To find the pressure at which KNaAl2Ge2 (P4mm) has a density of 3.241 g/cm³ (within 0.030 g/cm³), calculations were run with optB86b-vdW using VASP 6.6.1. The settings covered by the runs are 0, 2, 4, 6 and 8 GPa. No other settings can be checked with this data.

At 0 GPa, the first calculation gives 3.044 g/cm³. Because pressure raises the density, a value that is too low tells us which side to search next. The next setting is 4 GPa, with a result of 3.377 g/cm³. A linear estimate from the last two runs gives about 2.4 GPa. The next run is therefore at 2 GPa, the nearest available setting, and the result is 3.234 g/cm³. The result is within the tolerance, so the search stops here.